Which pressure sets the density of K2ZrMoO6 (P4/mmm) to a given value

Calculations with PBEsol in SIESTA were used to find the pressure at which the density of K2ZrMoO6 (P4/mmm) is 4.613 g/cm³, within 0.010 g/cm³. Only 0, 2, 4, 6 and 8 GPa can be run, and nothing in between.

A first run at 4 GPa yields 4.662 g/cm³. The last value is too high, and pressure raises the density. The next setting is therefore 0 GPa, with a result of 4.554 g/cm³.

From a linear estimate the target lies at about 2.2 GPa, so next is 2 GPa, the closest available. It gives 4.610 g/cm³. That is close enough to 4.613 g/cm³ to be within the tolerance, so no further runs are needed.